Adjustment of the mean nearest-neighbour distance of YSc4N5 (C2/m) by variation of the thickness of a film with (100) faces

The mean nearest-neighbour distance of YSc4N5 (C2/m) is to be brought to 2.1622 Å, within 0.0070 Å, by choice of the thickness of a film with (100) faces. Runs at several settings are calculated with PBEsol in VASP. Runs may be carried out at 4.6, 9.3, 13.9 and 18.6 Å, and at no other settings.

A starting run at 4.6 Å yields 2.0208 Å. Too low a value was returned by the first run, made at an extreme setting. This left settings on a single side, of which 9.3 Å was taken next. It gave 2.0914 Å. Since the last step was in the right direction but too small, 13.9 Å is calculated next, yielding 2.1429 Å. The direction was right, but the step was too short. A run further on, at 18.6 Å, gives 2.1606 Å. With this, the target of 2.1622 Å is met within the tolerance, and the search is ended.